### Matching a prescribed bulk modulus within a set of crystals that contain gallium

I want to find, among 14 crystals that contain gallium, one with a bulk modulus of 22 GPa, within 4 GPa. I compute the candidates one after another with MACE-MPA-0+D3(BJ) in MACE 0.3.16.

Known values of the mean nearest-neighbour distance, from earlier calculations, for each candidate:

```
candidate,mean nearest-neighbour distance (Å)
AlGaIn3As5 (R3m),2.5294
Lu2AlGaIn2N6 (Pm),2.1861
Lu2GaInSe6 (P-6m2),2.6374
Al6GaP7 (Cm),2.3553
YGaO3 (C2/m),1.9285
GaP (zinc blende),2.3592
Ga3In5Te8 (P3m1),2.7098
Al6GaP7 (R3m),2.3552
AlGa2In5Te3Se5 (Pm),2.6215
Ga3SbAsP (Cm),2.4259
GaIn3Te2S2 (P3m1),2.6348
Al3GaIn4Se4S4 (Pm),2.4776
Ga4TeSeS2 (Cm),2.4305
GaTlCu2S4 (I-4),2.3178
```

Earlier results for crystals that contain gallium show that those with a larger mean nearest-neighbour distance mostly have a lower bulk modulus. I use this to guide the choice of the next candidate.

My first calculation is for Al6GaP7 (Cm). It gives 99 GPa. Since the result exceeds the target, I choose Lu2GaInSe6, with a larger mean nearest-neighbour distance of 2.6374 Å. It yields 61 GPa. Too high. The next candidate has a larger mean nearest-neighbour distance: Ga3In5Te8 (2.7098 Å). The result is 21 GPa. The result is close enough to 22 GPa, so this crystal is my answer.